Which of the crystals of three elements reaches the wanted maximum zone-centre phonon frequency without LO shift

Among 11 crystals of three elements, the aim is to find a crystal with a maximum zone-centre phonon frequency without LO shift of 703.8 cm⁻¹, within 20.0 cm⁻¹. Each candidate is calculated in turn, using r2SCAN in the unnamed plane-wave code. The following table gives the mean nearest-neighbour distance of the candidates, taken from calculations made earlier.

```
candidate,structure,mean nearest-neighbour distance (Å)
Sc5InN6,P2/m,2.240
TiZnO3,Pna2_1,1.901
YSc2N3,Immm,2.269
ScGa5N6,R3,1.957
TiAl2Ag,I-4m2,2.761
ZrSn3S8,R-3m,2.579
AlSbAs2,P-4m2,2.552
MgPb3O4,P4/mmm,2.225
AlIn3Sb4,P3m1,2.773
CsPbBr3,Pnma,3.116
Ag3Br2Cl,P-3m1,2.838
```

For crystals of three elements, a larger mean nearest-neighbour distance has mostly been found together with a lower maximum zone-centre phonon frequency without LO shift in earlier results. The search uses this to decide which candidate to calculate next.

Beginning with AlIn3Sb4, the workflow obtains a maximum zone-centre phonon frequency without LO shift of 308.4 cm⁻¹.

The result falls short of the target, so the search moves to MgPb3O4, whose mean nearest-neighbour distance of 2.225 Å is smaller. It gives 642.3 cm⁻¹.

Since the result lies below the target, a crystal with a smaller mean nearest-neighbour distance is taken next: ScGa5N6, at 1.957 Å, which gives 693.5 cm⁻¹.

This crystal is therefore the one the search was looking for, and the search ends after three runs.